Calculations with LDA in Quantum ESPRESSO were used to determine the share of Si replaced by Ge at which W2MoSi6 (C222) attains a lattice parameter c of 6.56 Å, within 0.01 Å. Within this study, runs can be made at 0, 16.7, 50, 83.3 and 100 % and at no other setting.

We started at 100 %, which gives 6.71 Å. 50 % was tried next, because the first run, made at the end of the range of settings, gave a value that was too high and left candidates on one side only. It gave 6.64 Å. Because the previous step did not go far enough, the next run was at 16.7 %. It gives 6.59 Å. The last step went in the right direction but not far enough, so we continued to 0 %, which gives 6.55 Å. Since this result is within the tolerance, no further runs were needed. In total, the search took four runs. A value of exactly 6.56 Å corresponds, by interpolation, to roughly 4.2 %.

For completeness, the table below gives every run described above in chronological order.

| share replaced (%) | c (Å) |
|---|---|
| 100 | 6.71 |
| 50 | 6.64 |
| 16.7 | 6.59 |
| 0 | 6.55 |